**Screening crystals that contain gadolinium for a given volume per atom**

Which of 13 crystals that contain gadolinium has a volume per atom of 18.0 Å³, within 0.5 Å³? We answer this by calculating the volume per atom of one candidate after another with PBE+U in VASP.

The candidates and their known mean atomic mass are as follows.

| candidate | mean atomic mass (u) |
|---|---|
| Gd2Rh5C4 (Fmmm) | 80 |
| GdTi2AgO6 (Pmc2_1) | 46 |
| GdRu12C6 (R-3m) | 76 |
| GdS (rock salt) | 95 |
| GdAg3Cl6 (R-3) | 69 |
| Gd2Ga5Cu3 (Ibam) | 85 |
| Gd2Ti2O7 (Fd-3m) | 47 |
| Gd12Co6Sn (Im-3) | 124 |
| GdRu2B2 (Fddd) | 76 |
| Gd2ZnIrO6 (P2_1/c) | 67 |
| GdPd4B4 (P4_2/nmc) | 70 |
| GdGa3Co2 (Cmcm) | 81 |
| Gd3CuSi2 (Pnma) | 99 |

The choice of candidates follows a trend from earlier results for crystals that contain gadolinium: a higher mean atomic mass mostly comes with a larger volume per atom.

1. We start with GdRu12C6, which gives 12.2 Å³.
2. The value is too low. We therefore turn to Gd3CuSi2, whose mean atomic mass is higher at 99 u, and obtain 23.0 Å³.
3. Linear estimation from the last two results points to a mean atomic mass of about 88 u. We take Gd2Ga5Cu3, whose mean atomic mass of 85 u is the closest available, and obtain 17.9 Å³.

This crystal meets the target, and no further candidates are examined.